**Which of the crystals that contain arsenic has the wanted density**

We look among 11 crystals that contain arsenic for one with a density of 3.8 g/cm³, within 0.2 g/cm³. Each candidate is calculated separately with SevenNet-0 in SevenNet 0.13.0.

The table lists the mean atomic mass of the candidates, which is known in advance.

| candidate | structure | mean atomic mass (u) |
|---|---|---|
| AlIn2Sb2As | P3m1 | 95.8 |
| GaIn2As3 | I-4m2 | 87.4 |
| BaCr2As2 | I4/mmm | 78.2 |
| AlGa2AsP2 | Cm | 50.5 |
| Li6SbAs | R-3m | 29.8 |
| GaIn4As2P3 | I-4m2 | 77.2 |
| Li2AuAsTe4 | P-42m | 99.5 |
| Sr2Pd4BiAsP2 | Amm2 | 94.7 |
| CuAsTe2 | R-3m | 98.4 |
| TaNbAs2P2 | Cm | 80.9 |
| NaCaAsO4 | Pnma | 28.9 |

For crystals that contain arsenic, earlier results suggest a simple rule: a higher mean atomic mass usually means a higher density. We let this rule steer the search. For AlIn2Sb2As, the first crystal we calculate, the density is 5.0 g/cm³. The value exceeds the target. Next is GaIn4As2P3, with a lower mean atomic mass, namely 77.2 u. The calculation gives 4.8 g/cm³. That is too high, so the next candidate has a lower mean atomic mass: AlGa2AsP2, with 50.5 u. It gives 3.9 g/cm³. We have found the crystal we were looking for, after three runs.